### Finding a crystal with a set effective hole mass among crystals that contain nitrogen

There are 10 candidates, all crystals that contain nitrogen. The goal is an effective hole mass of 0.45 mₑ, with a tolerance of 0.04 mₑ. Calculations use PBE in the unnamed plane-wave code, one crystal at a time.

Known values of the band gap, from earlier calculations, are as follows:

```
candidate         band gap (eV)
Sc2AlGaN4 (Cm)             1.04
B3P2N (Cmc2_1)             1.70
Si3N4 (P31c)               4.66
ScGa2N3 (P6_3mc)           2.08
ScGa5N6 (P3m1)             1.87
Al2Ga3In3N8 (Cm)           0.77
GaAl3N4 (Cm)               3.34
Mg2SiSnN4 (I-4)            2.02
Al4GaBN6 (Cm)              3.72
Hf2N2O (Imm2)              2.83
```

The choice is guided by earlier results for crystals that contain nitrogen. There, a larger band gap usually means a larger effective hole mass. The search starts with Al2Ga3In3N8. The result is 0.40 mₑ. The result is too low. Next is Sc2AlGaN4, with a larger band gap (1.04 eV). It gives 0.43 mₑ. This crystal fits the requirement. No further candidates are needed.